### A search over the pressure for a target mean nearest-neighbour distance of ScVSbP (P6_3mc)

For ScVSbP (P6_3mc), I determine with PBE calculations in Quantum ESPRESSO the pressure at which the mean nearest-neighbour distance comes to 2.458 Å within 0.005 Å. The settings available to me were 0, 5, 10, 15 and 20 GPa, and I have no results in between.

The initial run at 0 GPa gives a value of 2.522 Å. At this point my result was too high. It is known that pressure usually brings the atoms closer together, so the next setting I chose was 5 GPa, and it yielded 2.489 Å. A linear estimate from the last two points gives about 9.7 GPa. I therefore run at 10 GPa, the nearest available setting, and get 2.461 Å. This matches the target of 2.458 Å within the tolerance, so I stopped the search after three runs.